This search concerned the share of Cd replaced by Zn needed for Cd5SeS4 (Imm2) to reach a formation energy of -0.79 eV/atom, within 0.01 eV/atom. The formation energy was calculated with PBEsol, using VASP 6.6.1. The calculations were restricted to the settings 0, 20, 60, 80 and 100 %, and no other values were accessible.

A first run was made at 80 % and gave -0.74 eV/atom. The value lay above the target, but one run did not indicate the direction of change. A second run at 20 % gave -0.63 eV/atom. That step moved away from the target, and a run on the other side, at 100 %, gave -0.78 eV/atom. This met the target within the tolerance, which concluded the search.